At what biaxial strain in the (0001) plane does the volume per atom of MgGeO3 (R32) reach 10.04 Å³, within 0.03 Å³? We answer this with PBEsol calculations in VASP. Pick from -2.4, -1.2, 0, +1.2 and +2.4 %. Those are the only settings we can run.

The first try is at −2.4 %, and it gives 9.36 Å³. The last value was too low. Since stretching a crystal usually gives it more volume, the right move is toward 0 %. The result there is 9.69 Å³.

Using a straight line through the last two runs, we expect the target near +2.5 %. The closest setting is +2.4 %, and it gives 10.03 Å³. That falls within the tolerance. We are done after three runs.